# How thickness of a film with (010) faces controls the density of states near the Fermi level of WSiGe (Pmmn)

At what thickness of a film with (010) faces does the density of states near the Fermi level of WSiGe (Pmmn) reach 0.637 states/eV per atom, within 0.020 states/eV per atom? Calculations with PBE in GPAW answer this. For this search, the available settings are 4, 8.1, 12.1 and 16.1 Å. Values in between cannot be calculated.

The first run, at 4 Å, gives 1.129 states/eV per atom. Because the first run sat at the end of the range and came out too high, only one side can be searched. 12.1 Å is tried next. It yields 0.642 states/eV per atom. It meets the tolerance. In total the search took two runs.